**The search for a specified minimum direct gap among crystals that contain tin**

Which of 9 crystals that contain tin has a minimum direct gap of 4.383 eV, to within 0.100 eV? To answer this, the minimum direct gap is calculated for one candidate at a time, with r2SCAN0 in the unnamed code.

The following table shows the mean nearest-neighbour distance of the candidates, as found in earlier calculations.

| candidate | structure | mean nearest-neighbour distance (Å) |
|---|---|---|
| ZnAu2SnSe3S | Cm | 2.43 |
| ZnCu2SnSe3S | Cm | 2.37 |
| HfSnO4 | I4_1md | 2.05 |
| Cs2Sn2O3 | R-3m | 2.37 |
| SnO2 | rutile | 2.04 |
| ZnCuAgSnS4 | I-4 | 2.36 |
| TiSnO4 | I4_1md | 1.96 |
| ZnAg2SnSe3S | Cm | 2.45 |
| GeSn4Te5 | R-3m | 3.12 |

The choice is guided by earlier results for crystals that contain tin, in which those with a larger mean nearest-neighbour distance mostly have a smaller minimum direct gap.

For the first candidate, ZnCu2SnSe3S, the minimum direct gap comes out at 1.745 eV. That is too low, so the next candidate is a crystal with a smaller mean nearest-neighbour distance: SnO2, whose mean nearest-neighbour distance is 2.04 Å. It gives 4.376 eV. That matches the target, 4.383 eV, and the search ends here.